Which of the crystals of two elements has the wanted product of resistivity and mean free path

A product of resistivity and mean free path of 15.006 ×10⁻¹⁶ Ω m², within 0.300 ×10⁻¹⁶ Ω m², is sought among 14 crystals of two elements. The product of resistivity and mean free path of each candidate is obtained separately from an r2SCAN calculation in the unnamed plane-wave code.

Earlier calculations give the volume per atom of each candidate, as listed in the table below.

```
candidate         volume per atom (Å³)
CaCu5 (P6/mmm)                   14.72
In2Co (P4/mmm)                   19.17
SrGe2 (P6/mmm)                   25.65
ZrNi (Cmcm)                      16.54
InAu3 (I4/mmm)                   18.37
IrSn (NiAs type)                 19.41
V5Al (Cmmm)                      13.57
Cu3Pt (I4/mmm)                   12.52
TaMo5 (P4/mmm)                   15.98
CaGa (Cmcm)                      25.98
W2Si3 (I4/mmm)                   13.67
RhRu (P3m1)                      13.63
ZrTi (P-3m1)                     20.39
VS (WC type)                     13.13
```

Earlier results for crystals of two elements show that those with a larger volume per atom mostly have a larger product of resistivity and mean free path, and this guides the choice of candidates.

The crystal InAu3 comes first, and its product of resistivity and mean free path turns out to be 9.623 ×10⁻¹⁶ Ω m². To bring the result up, a crystal with a larger volume per atom is needed, and SrGe2, with a volume per atom of 25.65 Å³, gives 14.976 ×10⁻¹⁶ Ω m². This result lies within the tolerance, and the crystal is the one sought.